I have 12 point defects in crystals that contain vanadium to choose from and want one with a substitution energy of −0.90 eV, within 0.20 eV. The substitution energy is calculated with PBE+D3(BJ) in VASP, candidate by candidate.

From earlier calculations I already know the change in volume per atom of each candidate:

| candidate | crystal structure | defect | change in volume (%) |
|---|---|---|---|
| VMo3S8 | Pmm2 | Re-doped, cell of 24 atoms | −1.926 |
| VMoTeS3 | P3m1 | In-doped, cell of 24 atoms | 2.433 |
| VBiS4 | P-6m2 | Sn-doped, cell of 24 atoms | −3.530 |
| VSeS | P6_3mc | P-doped, cell of 24 atoms | −0.624 |
| VMoSe4 | P-6m2 | Bi-doped, cell of 24 atoms | 4.806 |
| VW2MoS8 | Pmm2 | Fe-doped, cell of 24 atoms | −1.288 |
| TiVS4 | P-3m1 | Al-doped, −2.4% biaxial strain in the (0001) plane, cell of 24 atoms | 0.512 |
| VWSe2S2 | P-6m2 | Bi-doped, cell of 24 atoms | 1.329 |
| VWS4 | P-6m2 | Cr-doped, cell of 24 atoms | −1.271 |
| VMoS4 | P-6m2 | Cl-doped, cell of 24 atoms | −1.393 |
| VWTe2S2 | P-6m2 | Se-doped, cell of 24 atoms | −0.975 |
| VAsO5 | Pmn2_1 | P-doped, cell of 28 atoms | −1.517 |

For point defects in crystals that contain vanadium, earlier results suggest that the substitution energy is mostly higher where the change in volume per atom is larger. I let this guide the search. I begin the search with P-doped VSeS and obtain a substitution energy of 1.42 eV. To bring the value down, I go to a crystal with a smaller change in volume per atom: Sn-doped VBiS4 (−3.530 %). It gives −0.96 eV. This crystal meets the requirement, so no further candidates need to be checked.